### Search over pressure for a target band gap in Ga3InSe2S2 (P3m1)

The pressure is sought at which Ga3InSe2S2 (P3m1) has a band gap of 0.897 eV (tolerance 0.004 eV). Runs are done with LDA in SIESTA 5.4.2. All structures were first relaxed with PBE+D3(BJ) and then used as input. Calculations are restricted to the settings 0, 1.5, 3 and 4.5 GPa.

At 0 GPa, the first calculation yields 0.758 eV.

Setting 1.5 GPa was chosen next. The first run, at the end of the available range, had given a value below the target, which leaves only settings on one side. The run with 1.5 GPa gives 0.803 eV.

The last two runs, joined by a straight line, point to roughly 4.6 GPa. Run at 4.5 GPa: 0.908 eV.

The results at 1.5 GPa and 4.5 GPa bracket the target. A run at 3 GPa, between them, yields 0.898 eV.

That meets the target of 0.897 eV within the set tolerance, so no further runs are needed.

From the runs, the setting for exactly 0.897 eV is estimated by interpolation at about 2.98 GPa.